Problem: which of 12 crystals of three elements has a maximum zone-centre phonon frequency without LO shift of 716 cm⁻¹ within 30 cm⁻¹? The maximum zone-centre phonon frequency without LO shift is calculated one candidate at a time with SevenNet-0+D3(BJ) in SevenNet. Known volume per atom of the candidates (earlier calculations):

| candidate | volume per atom (Å³) |
|---|---|
| ZnCd2O3 (Imm2) | 15.02 |
| SnSiO4 (R-3m) | 22.33 |
| Al2GaSb3 (P3m1) | 29.09 |
| Bi2TeSe (P3m1) | 31.44 |
| ScNbAs2 (P-6m2) | 18.57 |
| WMo3S8 (Pmm2) | 17.11 |
| Ga4Sb3P (P-4m2) | 26.14 |
| TiSiO4 (I4_1md) | 9.13 |
| ScAlO3 (C2/m) | 11.33 |
| SiPbAs2 (R3m) | 26.79 |
| LaScO3 (I4/mcm) | 13.14 |
| Bi3SbS6 (R3m) | 24.99 |

Among crystals of three elements, a larger volume per atom has in earlier results mostly gone with a lower maximum zone-centre phonon frequency without LO shift. The choice of candidates follows this rule.

1. Al2GaSb3 is calculated first. Its maximum zone-centre phonon frequency without LO shift is 291 cm⁻¹.
2. The value is below the target, which calls for a smaller volume per atom. ScNbAs2, at 18.57 Å³, gives 239 cm⁻¹.
3. The result for ScNbAs2 moved away from the target, contrary to the rule of thumb, so the volume per atom does not determine the outcome alone. The search continues. Since the value lies below the target, TiSiO4 is chosen for its smaller volume per atom of 9.13 Å³. It yields 893 cm⁻¹.
4. A straight line through the last two results puts the target at a volume per atom of about 11.68 Å³. Of the crystals left, ScAlO3 comes nearest, with 11.33 Å³, and gives 758 cm⁻¹.
5. From a straight line through the two latest results, the volume per atom sought is about 12.01 Å³, so LaScO3, whose volume per atom of 13.14 Å³ is nearest among those remaining, is calculated next. It gives 722 cm⁻¹.

The tolerance is met, and this crystal is the one looked for. The search took five runs.